The aim is to identify, among 10 films with (010) faces, a crystal with an electron affinity of 3.74 eV within 0.08 eV, calculating the electron affinity of one candidate after another with vdW-DF-C09 in SIESTA. Structural relaxation was done separately, with PBEsol, prior to the calculations reported here. Earlier calculations have already provided the band gap of every candidate, summarised in the table that follows.

| candidate | crystal structure | film | band gap (eV) |
|---|---|---|---|
| Bi4PClO4(010) | C2/m | 3.8 Å | 0.9 |
| GaIn2AsP2(010) | Imm2 | 12.3 Å | 1.0 |
| Li3Al2GaO6(010) | C2/m | 8.5 Å | 3.4 |
| TaNbO5(010) | Cm | 5.8 Å | 2.3 |
| Li4TaAlO6(010) | Amm2 | 10.3 Å | 3.2 |
| V2CdO6(010) | C2/m | 5.3 Å | 2.1 |
| AlInCu2O4(010) | C2/m | 4.6 Å | 0.5 |
| AlB3PN3(010) | Cm | 5.6 Å | 1.6 |
| LiHC2O2(010) | P-1 | 9.4 Å | 2.9 |
| Ta2O5(010) | Pmmn | 13.0 Å | 0.8 |

The choice is guided by earlier results for films with (010) faces, in which the electron affinity mostly falls as the band gap rises.

Starting with GaIn2AsP2(010), the calculation gives 3.87 eV. The value is too high, which points to a larger band gap. The next choice, AlB3PN3(010) at 1.6 eV, yields 3.74 eV. The result lies within the allowed deviation from the target, and this crystal ends the search.